## Share of Li replaced by Na as a control on the bulk modulus of LiF (rock salt)

At which share of Li replaced by Na would the bulk modulus of LiF (rock salt) come to 54.2 GPa, within 1.0 GPa? We answered this with PBEsol runs in VASP. Runs were possible only at 0, 25, 75 and 100 %.

A first run at 100 % gave 50.0 GPa. With the first run at one end of the range and its value too low, the remaining settings all lay on one side. We ran 25 % next and obtained 65.5 GPa. From a straight line through the last two points, the target lay at about 80 %. The run at 75 %, the nearest setting, gave 53.7 GPa. It was within the tolerance, so the search stopped there.